I wanted the pressure at which LuAuSn (half-Heusler) has a volume per atom of 23.32 Å³, to within 0.03 Å³. To find it, I ran PBEsol in SIESTA. The only settings available for runs are 0, 1, 2 and 3 GPa.

First run: 0 GPa, result 23.54 Å³.

The result so far is too high. Since pressure lowers the volume per atom, I moved to 1 GPa, which gives 23.30 Å³. This lies within the tolerance, which ends the search after two runs.